I tried to determine the share of Al replaced by Ga at which AlIn3N4 (P3m1) reaches a volume per atom of 14.29 Å³, allowing a deviation of 0.01 Å³. All runs were done with PBEsol in VASP. Only 0, 33.3, 66.7 and 100 % could be used as settings in my runs.

At 100 %, where I began, the value came out as 14.47 Å³. Since I had started at one end of the range and the result was too high, I could only move in one direction. I chose 66.7 % next, and it gave 14.38 Å³. Using the last two runs for a linear estimate, I expected the target at roughly 33 %. At 33.3 %, the closest setting I had, the result was 14.29 Å³. That is close enough to the target of 14.29 Å³, and the search ended after three runs.